This study searches 11 crystals that contain nitrogen for an exciton binding energy of 0.401 eV within 0.040 eV. Each candidate is evaluated in turn with HSE06+BSE as implemented in VASP. The geometries used here were obtained from earlier relaxations with HSE06.

The candidates are listed below together with their refractive index at 589 nm with excitons, as obtained in earlier calculations.

```
candidate	refractive index at 589 nm, with excitons
Li6NCl3 (P-3m1)	2.0
Hf2CN4 (P-3m1)	2.6
ZnCN2 (I-42d)	2.0
SiC3N4 (Pm)	2.4
ScN (zinc blende)	2.6
MgCN2 (I-42d)	1.8
Li6I3N (P-3m1)	2.4
SiC2N4 (Pn-3m)	1.7
Li6Br3N (P-3m1)	2.2
CuCSN (R3m)	2.3
Mg2PN3 (Cmc2_1)	2.1
```

The choice of candidates is guided by the observation, from earlier results for crystals that contain nitrogen, that a higher refractive index at 589 nm with excitons tends to coincide with a smaller exciton binding energy.

1. We begin with ZnCN2, for which the exciton binding energy is 0.792 eV.
2. The result is above the target, so Li6Br3N, with a higher refractive index at 589 nm with excitons of 2.2, is calculated next and gives 0.507 eV.
3. A straight line through the last two results places the target at a refractive index at 589 nm with excitons of about 2.3. Of the remaining candidates, CuCSN (2.3) comes closest and gives 0.418 eV.

The result agrees with 0.401 eV within the tolerance, so this crystal is the one sought.